Mean nearest-neighbour distance of Re (hcp) as a function of thickness of a film with (11-20) faces

For Re (hcp), the mean nearest-neighbour distance is to be brought to 2.6854 Å, within 0.0020 Å, by choice of thickness of a film with (11-20) faces. Each run is a calculation with EAM in LAMMPS. The calculations are restricted to the settings 4.1, 6.9, 9.6 and 12.4 Å.

At 12.4 Å, the first run yields 2.7020 Å.

The first run lies at a limit of the range, and its result is too high. Only one direction is left. The run at 6.9 Å gives 2.6861 Å.

The result lies within the tolerance, and the search stops here, after two runs.